The question is at which biaxial strain in the (0001) plane the mean nearest-neighbour distance of GaAlN2 (P3m1) comes to 1.930 Å to within 0.001 Å. It is answered by calculations with PBE in VASP. No setting other than -0.5, 0, +0.5 and +1 % can be used in the runs.

The first run is made at 0 % and gives 1.922 Å.

The current result is too low. It is known that stretching a crystal usually moves its atoms apart, so the search moves to +1 %, where the value is 1.929 Å.

This meets the target of 1.930 Å within the tolerance, and the search stops here.